# Finding the biaxial strain in the (001) plane that gives TiWSi2 (Pmm2) a chosen volume per atom

Runs in VASP with r2SCAN are used to find the biaxial strain in the (001) plane at which the volume per atom of TiWSi2 (Pmm2) comes to 14.69 Å³, to within 0.02 Å³. The available settings are -1, 0, +1 and +2 %, and no others.

At 0 %, the first calculation gives 14.56 Å³.

+1 % is tried next because the value so far is too low and stretching a crystal usually gives it more volume. The result is 14.69 Å³. That meets the target of 14.69 Å³ within the tolerance, so no further runs are needed.